In this example, the biaxial strain in the (11-20) plane is sought at which the band gap of GaInO3 (R3c) reaches 1.654 eV, within 0.010 eV. The question is answered by calculations with PBEsol in Quantum ESPRESSO. The choice of settings is limited, since a run can be set up only at -1.6, -0.8, 0, +0.8 and +1.6 %.

The first run is made at -1.6 %, and a value of 1.819 eV is obtained. A value that is too high was found at the first setting, which lies at the edge of the available range. All remaining candidates are on one side of it. 0 % is therefore chosen, and the result is 1.717 eV. A straight line through the last two runs reaches the target at about +0.99 %. The nearest setting available is +0.8 %, where 1.649 eV is obtained. This is within the tolerance, so the search is complete.

In the following table, the runs are shown in the sequence in which they were made.

```
strain (%)  band gap (eV)
-1.6                1.819
0                   1.717
0.8                 1.649
```